The goal is to find, among 11 crystals of space group Cm that contain nitrogen, a crystal whose minimum direct gap is 0.7 eV to within 0.1 eV. The minimum direct gap was computed with PBEsol in GPAW, candidate by candidate. The atomic positions and cells were relaxed with PBE first, and the calculations here were run on those structures.

The table lists the mean atomic mass of each candidate, which was known beforehand:

| candidate | mean atomic mass (u) |
|---|---|
| AlGa5N6 | 38.3 |
| YAl3Ga2N6 | 32.8 |
| Ga2B3As2N3 | 36.4 |
| YAlInN3 | 45.5 |
| InBN2 | 38.4 |
| Al3Ga3In2N8 | 39.5 |
| ScAlIn4N6 | 51.3 |
| Sc2Al3GaN6 | 27.1 |
| Al3Ga2InN6 | 34.9 |
| YAl2Ga2N5 | 35.2 |
| YGaN2 | 46.7 |

Looking at earlier results for crystals of space group Cm that contain nitrogen, those with a higher mean atomic mass tend to have a smaller minimum direct gap. I used that to pick candidates. Ga2B3As2N3 comes first, at 0.9 eV. Too high. Moving to a higher mean atomic mass, the next candidate is InBN2 (38.4 u), which gives 0.8 eV. This one meets the target of 0.7 eV, so the search ends here after two runs.